A sequence of runs with r2SCAN in VASP 6.6.1 is carried out to identify the biaxial strain in the (001) plane at which the volume per atom of HfSnTe2S2 (Imma) equals 28.724 Å³ within 0.070 Å³. The settings considered here are restricted to -2.4, -1.2, 0, +1.2 and +2.4 %.

An initial run is made at 0 % and results in 28.094 Å³.

It is known that stretching a crystal usually gives it more volume. With the current value too low, the calculation was therefore repeated at +1.2 %, which yielded 28.412 Å³.

A linear estimate from the last two runs places the target near +2.4 %. The closest setting available is +2.4 %, and it yields 28.719 Å³.

The result is therefore sufficiently close to the target of 28.724 Å³, and no further runs were needed.